**Which share of Zn replaced by Cd gives the wanted volume per atom for HgZnTe2 (Cm)**

The volume per atom of HgZnTe2 (Cm) should come to 34.52 Å³, within 0.20 Å³. The question is which share of Zn replaced by Cd achieves this. Runs with r2SCAN in GPAW 26.7.0 are used to find out. Settings are fixed in advance. They are 0, 33.3, 66.7 and 100 %, and runs are possible at these only.

The first run is at 66.7 %. It gives 34.04 Å³. Too low so far. To find the direction, the next run is at 100 %. The result is 35.28 Å³. No available setting reaches 34.52 Å³ within the tolerance. The target lies between the results of 66.7 % and 100 %, which are neighbours. Of these, 66.7 % is closer, at 34.04 Å³. The line joining the two results meets the target at about 80 %.